I looked for the pressure at which Li2AgSn (F-43m) has a mean nearest-neighbour distance of 2.62 Å, allowing 0.01 Å either way, and used PET-MAD-S 1.6 in UPET for every run. The settings are limited to 0, 5, 10 and 20 GPa, so any run has to use one of them.

The first run, at 0 GPa, gave 2.83 Å. The value so far is too high. Since pressure usually brings the atoms closer together, I moved to 10 GPa, which gave 2.70 Å.

Drawing a straight line through the last two results, I expected the target near 16.2 GPa. The closest setting I could use was 20 GPa, which gave 2.62 Å. Since this lies within the tolerance, no further runs were needed. The search took three runs in total.